We searched for the biaxial strain in the (010) plane that gave In8AsP7 (Cm) a density of 4.866 g/cm³, within 0.009 g/cm³. The calculations used PBE in VASP 6.6.1. The answer had to come from runs at -3, -2, -1 and 0 %. Those were the only settings allowed.

We started at 0 %. The result was 4.683 g/cm³.

The current value was too low. The next step followed from the fact that stretching a crystal usually lowers its density. We chose -2 %. It gave 4.808 g/cm³.

From the last two runs, a straight line gave about -2.9 %. We took -3 %, the closest available. It gave 4.870 g/cm³.

That fell within the tolerance. No further run was needed.